**Finding the biaxial strain in the (001) plane at which SiO2 (P4_12_12) reaches a target in-plane stress**

To find the biaxial strain in the (001) plane at which the in-plane stress of SiO2 (P4_12_12) is 0.613 GPa, within 0.070 GPa, I ran a series of calculations with PBEsol in VASP. Bear in mind that the calculations can be set up at -1.5, -0.75, +0.75 and +1.5 % and at no other settings.

The first setting was +0.75 %, with a result of 0.393 GPa.

Since the value was too low and more stretching needs more tensile stress, the sensible next step was +1.5 %. It gave 0.745 GPa.

The search ended without a match. The target of 0.613 GPa lies between the results for the neighbouring settings +0.75 % and +1.5 %, but neither comes within the tolerance. +1.5 % is the closer one, giving 0.745 GPa. Interpolating linearly between the two, the target would be reached at about +1.22 %.